## Screening crystals that contain chlorine for a target maximum zone-centre phonon frequency without LO shift

Among 11 crystals that contain chlorine, the one with a maximum zone-centre phonon frequency without LO shift of 356.80 cm⁻¹, within 8.00 cm⁻¹, was sought by calculating one candidate after another with PBE+D3(BJ) in SIESTA.

Previous calculations supply the bulk modulus for all candidates, listed in the table that follows.

| candidate | bulk modulus (GPa) |
|---|---|
| CsSnI2Cl (Pmmm) | 20 |
| Mg2AsCl (R3m) | 27 |
| MgCdCl4 (C2/m) | 23 |
| KSr2AsCl2 (P-6m2) | 29 |
| Cs3BrCl2 (P-6m2) | 14 |
| LiAgCl2 (R-3m) | 41 |
| KPb2PCl2 (P-6m2) | 34 |
| Mg2PCl (R3m) | 34 |
| Rb3BrCl2 (P-6m2) | 16 |
| RbLaCl4 (R-3m) | 26 |
| Mg2AsCl (P3m1) | 51 |

The choice of candidates was guided by a trend seen earlier for crystals that contain chlorine: where the bulk modulus is higher, the maximum zone-centre phonon frequency without LO shift is mostly higher as well.

1. The first calculation, for KSr2AsCl2, gives a maximum zone-centre phonon frequency without LO shift of 204.14 cm⁻¹.
2. The value is too low, which points to a crystal with a higher bulk modulus, and Mg2AsCl (P3m1), whose bulk modulus is 51 GPa, yields 355.67 cm⁻¹.

This is the crystal that was sought, and the search ends here.